**Which of the crystals that contain germanium has the wanted effective hole mass**

The search covers 17 crystals that contain germanium. Goal: an effective hole mass of 2.439 mₑ, within 0.090 mₑ. Each candidate is run separately with PBE in GPAW. The minimum direct gap of every candidate is known from earlier calculations and listed below.

```
candidate,structure,minimum direct gap (eV)
SiGePb2C4,P3m1,0.35
Ge2SnN4,Imma,0.47
Ti2PdPtSiGe,Pmm2,0.83
TiGe3O8,Cmmm,0.31
InCuGeS4,I-4,1.09
Si3Ge,Cm,0.41
Si2GeSn3N8,C2,1.02
ZrHfGe2O8,I-4m2,3.99
NbGeAsO6,P312,0.90
GeSnN2,P2_1/c,1.56
Si4GePbN8,F-43m,1.84
Si2GeSnO8,R3m,3.02
Ge5Te4S,Cm,0.66
SiGeS4,P2_1,1.88
SiGeSnS6,Cc,1.86
Si7Ge,P-4m2,0.69
TiGe3O8,Immm,1.61
```

Among crystals that contain germanium, those with a larger minimum direct gap mostly have a larger effective hole mass, according to earlier results. The choice follows that. Si2GeSn3N8 comes first, with an effective hole mass of 1.584 mₑ. Below target, so SiGeS4 is chosen for its larger minimum direct gap of 1.88 eV. It yields 1.611 mₑ. To bring the value up, the next candidate has a larger minimum direct gap: Si2GeSnO8 (3.02 eV). It returns 2.463 mₑ. Done in three runs: this crystal is the one that was looked for.